Which of 8 crystals that contain indium has a minimum direct gap of 0.165 eV, within 0.040 eV? We calculate the minimum direct gap one candidate at a time with PBEsol+SOC in GPAW 26.7.0. All calculations start from structures relaxed with r2SCAN.

For every candidate, the mean atomic mass is known in advance. Here they are:

\begin{tabular}{lrr}
\hline
candidate & structure & mean atomic mass (u) \\
\hline
GaInN2 & P3m1 & 53 \\
ScInS2 & R-3m & 56 \\
Sc3InN4 & Cmmm & 38 \\
AlIn2P3 & P3m1 & 58 \\
AlIn2SbP2 & I-4m2 & 73 \\
AlIn2AsP2 & P3m1 & 66 \\
YGa2InN4 & I-4 & 50 \\
AlGaInAs3 & Imm2 & 73 \\
\hline
\end{tabular}

For crystals that contain indium, earlier calculations suggest that the mean atomic mass and the minimum direct gap tend to move in opposite directions: a higher mean atomic mass mostly means a smaller minimum direct gap. That guides which candidate to try.

The search begins with AlIn2P3. Its minimum direct gap is 1.059 eV. The value lies above the target, and AlIn2SbP2, whose mean atomic mass of 73 u is higher, is tried next. The result is 0.166 eV. This crystal meets the requirement, which finishes the search after two runs.